### The volume per atom as a criterion for choosing among crystals that contain cobalt

Among 10 crystals that contain cobalt, one with a volume per atom of 11.844 Å³, within 0.090 Å³, is wanted. Calculations with PBEsol in VASP treat one candidate at a time.

The table below lists the mean atomic masses of the candidates, which are already known.

```
candidate              mean atomic mass (u)
TaCoSn (half-Heusler)                119.53
Fe2CoPd3 (Amm2)                       81.65
Mg2CdCoO4 (Pm)                        35.49
CoNiPtSi6 (P3m1)                      53.47
CoNi2Si (Heusler)                     51.10
Ti4Co7Si3Ge3 (R3m)                    53.30
CoNi3Si4 (Pm)                         43.42
AlCoNi (P3m1)                         48.20
Fe2CoCu3Pt2 (Pmm2)                    93.93
Ca2CoO3 (Immm)                        31.18
```

For crystals that contain cobalt, previous results link the two properties. A higher mean atomic mass usually comes with a larger volume per atom. This guides the choice.

We begin with Fe2CoPd3, which gives 13.074 Å³.

Since the value is too high, the next candidate should have a lower mean atomic mass. For CoNiPtSi6 (53.47 u), the result is 13.752 Å³.

Contrary to the rule of thumb, CoNiPtSi6 takes the result further from the target. Other factors besides the mean atomic mass must play a part. We go on. Since the value is too high, the next candidate should have a lower mean atomic mass. For Ca2CoO3 (31.18 u), the result is 11.877 Å³.

The tolerance is satisfied. The search ends with this crystal.